### Screening crystals that contain sulfur by effective electron mass

We want a crystal among 15 crystals that contain sulfur whose effective electron mass is 0.473 mₑ to within 0.020 mₑ. Each candidate is calculated separately with LDA in CP2K. Structure relaxation had been done beforehand with PBE.

The table lists the minimum direct gap of each candidate, taken from earlier calculations.

```
candidate            minimum direct gap (eV)
Al4SiGeS10 (Pmn2_1)                     1.89
ZnPb2Te2S (P3m1)                        0.78
Mg2ZnTe2S (P3m1)                        0.35
CdS (P6_3mc)                            0.73
MgZn4Se4S (R3m)                         1.09
Mg2SnS4 (Pnma)                          1.82
In2SeS (Pmn2_1)                         1.30
Na2Bi2TeS3 (Cm)                         1.10
Zn2Cd4Se3S3 (P3m1)                      0.32
Ge2Sn2Te3S (Cm)                         0.51
Na2AgBi3S6 (C2/m)                       1.20
K3SbS4 (Cmc2_1)                         1.93
Ge5Te3SeS (Cm)                          0.65
InBiTeS2 (Imm2)                         1.26
ZnS (R3m)                               1.75
```

Earlier results for crystals that contain sulfur show that those with a larger minimum direct gap mostly have a larger effective electron mass. This guides the choice. The first calculation, for Mg2SnS4, gives an effective electron mass of 0.240 mₑ. To raise the value, the next choice has a larger minimum direct gap: K3SbS4, with 1.93 eV, giving 0.461 mₑ. The result meets the target, so this crystal ends the search.